The pressure at which CoRuSi4 (R-3m) reaches a target density

We determine the pressure at which CoRuSi4 (R-3m) has a density of 5.726 g/cm³. The tolerance is 0.010 g/cm³. Calculations use PBEsol as implemented in GPAW 26.7.0. Calculations are available only at 0, 2, 4 and 8 GPa.

At 0 GPa, the first calculation yields 5.503 g/cm³. The current result is too low. It is known that pressure raises the density. This points to 2 GPa, which yields 5.561 g/cm³.

A straight line through the last two runs reaches the target near 7.7 GPa. The nearest available setting is 8 GPa. It gives 5.725 g/cm³. The result 5.725 g/cm³ at 8 GPa lies within the tolerance. The search ends after three runs.